**A target electron affinity among sheets that contain germanium**

Target: an electron affinity of 2.486 eV, with a tolerance of 0.070 eV. Candidates: 11 sheets that contain germanium. Each is calculated in turn with r2SCAN+rVV10 in VASP 6.6.1. Before these calculations, the structures were relaxed with rev-vdW-DF2. From earlier calculations, the band gap of each candidate is already known:

| candidate | form | band gap (eV) |
|---|---|---|
| GeSnBi4Te8 | single layer | 0.89 |
| GeSnSeS | single layer | 0.84 |
| GeSe | 2 layers | 1.15 |
| Ge2BrN | 2 layers | 1.02 |
| GePbO2 | 2 layers | 2.28 |
| Sc2Ge2Se5 | single layer | 1.14 |
| GeSnPCl | 2 layers | 1.16 |
| Ge3SnSe4 | 2 layers | 1.12 |
| Ge2SeS | single layer | 1.48 |
| Ge4SeS3 | single layer | 1.35 |
| Sc2Ge2S5 | 2 layers | 1.12 |

Among sheets that contain germanium, a larger band gap has mostly gone with a smaller electron affinity in earlier results, and this guides which candidate we try. We start with GeSnBi4Te8. Its electron affinity comes out as 4.242 eV. The value is above the target. A larger band gap is therefore sought, and Ge2SeS (1.48 eV) is calculated next, giving 3.279 eV. The last value is too high. A larger band gap points to GePbO2, at 2.28 eV, which gives 2.473 eV. The result is close enough to 2.486 eV, so we have found the crystal we were after.